Tuning the volume per atom of ZrHf2TiO8 (I-42m) through the biaxial strain in the (001) plane

The question is at what biaxial strain in the (001) plane the volume per atom of ZrHf2TiO8 (I-42m) equals 11.389 Å³, give or take 0.020 Å³. Each run is a MACE-MPA-0 calculation in MACE. The choice is limited to 0, +1, +2 and +3 %. Settings in between can't be run.

Run one is at 0 % and yields 11.223 Å³. We are too low at the moment. Since stretching a crystal usually gives it more volume, +2 % is the sensible next step. It comes out at 11.544 Å³. Drawing a straight line through the last two results gives roughly +1.0 %. The nearest setting we can use is +1 %, and it gives 11.382 Å³. Good enough. The search is finished.